Target density among crystals of space group Pmm2

The aim is to find, among 13 crystals of space group Pmm2, one with a density of 16.150 g/cm³ (tolerance 0.400 g/cm³). Candidates are calculated one by one using PBEsol in VASP. The mean atomic mass of each candidate is already known and is listed below.

```
candidate     mean atomic mass (u)
Ga2In3Pt3                      134
MnCoB4                          26
Hf3Zn                          150
MnFe3CoNiPt2                    91
Ag3Hg3Sn2                      145
Au12Sn3Sb                      178
TaPtIrW                        188
Ti3V2MoN6                       35
GaIn3As2N2                      74
Zn3HgTe2Se2                    101
MgZn4In3Pt4                    118
HfCrN2                          65
HfTi3Se5O3                      64
```

For crystals of space group Pmm2, earlier results link a higher mean atomic mass to a higher density in most cases, so candidates were chosen with this in mind.

Starting with MnFe3CoNiPt2, the calculated density is 12.238 g/cm³. Too low. Moving to a higher mean atomic mass, the search takes Ag3Hg3Sn2, at 145 u, which returns 11.426 g/cm³. The rule of thumb fails for Ag3Hg3Sn2: its result is further from the target than before. Mean atomic mass therefore cannot be the only factor, and the search continues. With the result too low, the next choice is TaPtIrW, which has a higher mean atomic mass (188 u). The calculation gives 20.444 g/cm³. Draw a straight line through the last two results. It reaches the target near a mean atomic mass of 168 u. The closest remaining candidate is Au12Sn3Sb (178 u), and it gives 15.890 g/cm³. The search ends with this crystal, whose result is within the tolerance.